# Finding the pressure at which Y (hcp) reaches a given basal-plane Drude plasma energy

At which pressure does Y (hcp) have a basal-plane Drude plasma energy of 3.3 eV, within 0.1 eV? The calculations below, done with PBE in Quantum ESPRESSO, answer this. We can only run the calculations at 0, 2, 4 and 8 GPa.

At 8 GPa, the first run gives 4.0 eV. With the first run at the limit of the range giving a value that was too high, every remaining setting lies on one side of it. Next in line was 4 GPa, which gave 3.6 eV.

The value moved toward the target but did not reach it. At 0 GPa, further along, it is 3.3 eV. That is close enough to 3.3 eV, so no further runs are needed.